Our question: at what share of Zr replaced by Hf does the volume per atom of ZrMn2 (P6_3/mmc) reach 14.13 Å³, within 0.02 Å³? We answer it with SevenNet-0 calculations in SevenNet. The available settings are 0, 25, 50, 75 and 100 %. No values in between can be computed here.

The first run is at 25 %. It gives 14.37 Å³. The result lies above the target. One run gives no direction, so we test 0 %. That gives 14.46 Å³. From a straight line through the last two results, we expect the target near 92 %. The nearest setting on offer is 100 %. There we get 14.13 Å³. That does it. The setting 100 % gives 14.13 Å³, which meets the target of 14.13 Å³, after three runs.